Among lead-doped crystals, a crystal with a given substitution energy

Among 9 lead-doped crystals, the aim is to find one with a substitution energy of 7.830 eV, within 0.200 eV, by calculating the substitution energy with SevenNet-l3i5 in SevenNet for one candidate after another.

Listed below is the distance to the site's neighbours of each candidate, taken from earlier calculations.

| candidate | crystal structure | defect | mean distance to neighbours (Å) |
|---|---|---|---|
| LaCuSeO | P4/nmm | Pb-doped, cell of 32 atoms | 2.4664 |
| CdTe | zinc blende | Pb-doped, cell of 32 atoms | 3.1209 |
| GaInP2 | Pmn2_1 | Pb-doped, −2.25% biaxial strain in the (001) plane, cell of 32 atoms | 2.6433 |
| AlBN2 | P-4m2 | Pb-doped, cell of 32 atoms | 2.1208 |
| InBi | P4/nmm | Pb-doped, cell of 32 atoms | 3.3961 |
| NbAlRu2 | Heusler | Pb-doped, cell of 32 atoms | 2.7937 |
| InP | zinc blende | Pb-doped, cell of 54 atoms | 2.6871 |
| HfTi4N4 | I4/m | Pb-doped, cell of 36 atoms | 2.4802 |
| Al5InSb3As3 | P3m1 | Pb-doped, cell of 48 atoms | 2.8042 |

For lead-doped crystals, earlier results indicate that the substitution energy is mostly lower where the distance to the site's neighbours is larger. The search uses this as a guide.

The first candidate is Pb-doped HfTi4N4, and its substitution energy comes out as 6.124 eV. Too low a result calls for a smaller distance to the site's neighbours, and Pb-doped AlBN2, with 2.1208 Å, gives 7.736 eV. The crystal thus meets the target within the tolerance, and the search ended.